The aim here is to find the share of La replaced by Y at which La2Zr2O7 (Fd-3m) has a density of 6.034 g/cm³, to within 0.030 g/cm³, using r2SCAN in VASP 6.6.1. Runs can be carried out at 0, 25, 50, 75 and 100 % but not in between or beyond these settings.

At 50 %, the starting point, the result is 5.729 g/cm³. The result lies below the target. To learn which way to go, we add a run at 0 %, which gives 6.015 g/cm³. Since this lies within the tolerance, no further runs are needed.